Calculations with LDA in GPAW 26.7.0 are made one candidate at a time to find which of 10 crystals of space group P2_1/c has a density of 10.590 g/cm³, within 0.200 g/cm³.

Known values of mean atomic mass for all candidates are given below.

| candidate | mean atomic mass (u) |
|---|---|
| RuP4 | 45.0 |
| ZrO2 | 41.1 |
| OsAsS | 99.1 |
| CdP4 | 47.3 |
| OsP4 | 62.8 |
| PdPtSe2S2 | 87.3 |
| HfO2 | 70.2 |
| BaSnS2 | 80.0 |
| PdPtAs4 | 100.2 |
| FeAsS | 54.3 |

Among crystals of space group P2_1/c, those with a higher mean atomic mass have mostly had a higher density in earlier results, and the search uses this as a guide. The first candidate is RuP4, with a calculated density of 4.988 g/cm³. The result is too low. The next candidate, OsAsS, has a higher mean atomic mass (99.1 u) and gives 10.391 g/cm³. The result agrees with the target of 10.590 g/cm³ within the tolerance. The search ends with this crystal.